**Selection of films with (001) faces by ionisation energy**

The search looked for an ionisation energy of 6.970 eV, within 0.200 eV, among 14 films with (001) faces. Each candidate was calculated in turn in VASP 6.6.1 at the r2SCAN level.

Values of mean nearest-neighbour distance from earlier calculations were available for all candidates and are given below.

| candidate | crystal structure | film | mean nearest-neighbour distance (Å) |
|---|---|---|---|
| YVO4(001) | I4_1/a | 5.6 Å | 1.8048 |
| BaCuO2(001) | Cmcm | 4.0 Å | 2.0165 |
| ZnF2(001) | rutile | 6.3 Å | 1.9245 |
| Al4GeO8(001) | C2/m | 22.8 Å | 1.7866 |
| SiO2(001) | C2/c | 13.7 Å | 1.5855 |
| ZrHfO4(001) | P-42_1m | 12.9 Å | 2.0017 |
| KHgSe(001) | C2/m | 14.5 Å | 2.9410 |
| RhAsTe(001) | P2_13 | 6.2 Å | 2.4651 |
| ScTaO4(001) | P2_1 | 10.3 Å | 1.9923 |
| MgF2(001) | Pa-3 | 7.4 Å | 1.9329 |
| SnS2(001) | Fd-3m | 10.5 Å | 2.5251 |
| NbInO4(001) | P2/c | 5.1 Å | 1.9070 |
| PbF2(001) | P4_12_12 | 6.0 Å | 2.3307 |
| MgTi2O5(001) | Cmcm | 10.0 Å | 1.8448 |

Among films with (001) faces, a larger mean nearest-neighbour distance had mostly gone with a lower ionisation energy in earlier results. The choice was guided by this.

The calculation for SnS2(001), the starting candidate, gave 6.207 eV. The result was too low, so a crystal with a smaller mean nearest-neighbour distance was taken next: PbF2(001), whose mean nearest-neighbour distance is 2.3307 Å. It gave 6.257 eV. Since the value fell short of the target, the next candidate was BaCuO2(001), with a smaller mean nearest-neighbour distance of 2.0165 Å. Its result was 3.873 eV. The value for BaCuO2(001) ran against the rule of thumb. The mean nearest-neighbour distance was therefore not the only factor. To raise the value, SiO2(001) was calculated next, its mean nearest-neighbour distance being 1.5855 Å and thus smaller. The result was 7.032 eV. With this result the crystal sought was found, and no further candidates were calculated.